## Control of the mean nearest-neighbour distance of NiPtSi2 (Pmn2_1) through the biaxial strain in the (010) plane

To find the biaxial strain in the (010) plane that gives NiPtSi2 (Pmn2_1) a mean nearest-neighbour distance of 2.3811 Å within 0.0020 Å, I ran a series of MACE-MPA-0 calculations with MACE. I could run the calculations only at the following settings: 0, +1.5, +3 and +4.5 %.

The starting point was 0 %, where the value came out as 2.3673 Å.

The last result was too low, and because stretching a crystal usually moves its atoms apart, the following run used +1.5 %. It returned 2.3824 Å.

Since this value lies within the tolerance, no further runs were needed, and the search took two runs in total.